Calculations with PBE in Quantum ESPRESSO 7.5 were made one candidate at a time to find which of 11 films that contain antimony had an electron affinity of 3.894 eV, with a tolerance of 0.040 eV. Before these calculations, the structures had been relaxed with a different method, PBEsol. The table below lists the band gap of the candidates, taken from earlier calculations.

| candidate | crystal structure | film | band gap (eV) |
|---|---|---|---|
| LiSbTe2(11-20) | R-3m | 8.5 Å | 0.61 |
| In2SbP(11-20) | R3m | 8.7 Å | 0.94 |
| Si4SbN3O2(110) | – | 9 Å, Sb at the surface | 0.68 |
| BiSb(11-20) | R3m | 13.3 Å | 0.21 |
| Al3Sb2P(110) | – | 13 Å, P at the surface | 0.56 |
| GaInSbAs(11-20) | R3m | 8.6 Å | 0.80 |
| Na2Mg2SbAs(110) | Pmma | 9.0 Å | 0.91 |
| Si2Ge2SbN3O2(100) | – | 10 Å, Sb at the surface | 1.14 |
| InSb(11-20) | wurtzite | 9.2 Å | 1.04 |
| Si15Sb2N18(0001) | – | 7 Å, Sb at the surface | 1.54 |
| GaInSb2(11-20) | P3m1 | 8.9 Å | 0.94 |

For films that contain antimony, earlier work had found that the electron affinity tended to be smaller when the band gap was larger. This served as a guide in choosing candidates.

A first calculation, for LiSbTe2(11-20), gave an electron affinity of 3.989 eV.

Too high a value led to Si4SbN3O2(110), whose band gap of 0.68 eV was larger. The calculation gave 4.246 eV.

Against expectation, the result for Si4SbN3O2(110) lay further from the target, showing that the band gap was not all that counted. Further candidates followed. Since the result was too high, the search moved to InSb(11-20), a crystal with a larger band gap of 1.04 eV. Its value was 3.704 eV.

A straight line through the last two results put the target at a band gap of about 0.91 eV. Of the candidates left, Na2Mg2SbAs(110) came nearest, at 0.91 eV, and it gave 3.115 eV.

The result for Na2Mg2SbAs(110) moved away from the target, against the rule of thumb, so the band gap was not all that counted. The search went on. As the value was below the target, GaInSbAs(11-20) was calculated next, having a smaller band gap, 0.80 eV. It gave 3.910 eV.

This result met the target of 3.894 eV within the tolerance, so the crystal sought had been identified after five runs.